# Finding the strain along [0001] under uniaxial stress that gives GaBO3 (R-3c) the wanted transverse strain

At what strain along [0001] under uniaxial stress does GaBO3 (R-3c) reach a transverse strain of 0.30 %, within 0.03 %? To find out, I run calculations with PET-MAD-S 1.6 in UPET. The setup allows runs at -1.6, -0.8, +0.8 and +1.6 %, with no settings in between or beyond these.

At +1.6 % the result is -0.27 %. The value so far is too low. Since a crystal that is stretched in one direction usually shrinks across it, the next run moves to +0.8 %, which gives -0.14 %. The straight line through the two latest points crosses the target at roughly -1.91 %. At -1.6 %, the nearest setting, the value is 0.28 %. This lies within the tolerance of the target, so the search ends here.